### Searching over share of Ni replaced by Co for a target lattice parameter c in Ni3Cu (R-3m)

I looked for the share of Ni replaced by Co at which Ni3Cu (R-3m) has a lattice parameter c of 8.328 Å, allowing 0.002 Å either way, and used EAM in LAMMPS 22 Jul 2025 for every run. The available settings are 0, 16.7, 66.7 and 83.3 %. No runs are possible between or beyond these values.

I began with a run at 0 % and got 8.319 Å.

The first run, made at the limit of the available settings, produced a value that was too low. All remaining candidates therefore lay on one side of it, and of these I took 66.7 %, which gave 8.353 Å.

The last two runs put the target at about 18 % on a straight line. At 16.7 %, the nearest available setting, I got 8.327 Å.

Since this lies within the tolerance, no further runs were needed. The search took three runs in total.

The runs described above appear in the table below, earliest first.

| share replaced (%) | c (Å) |
|---|---|
| 0 | 8.319 |
| 66.7 | 8.353 |
| 16.7 | 8.327 |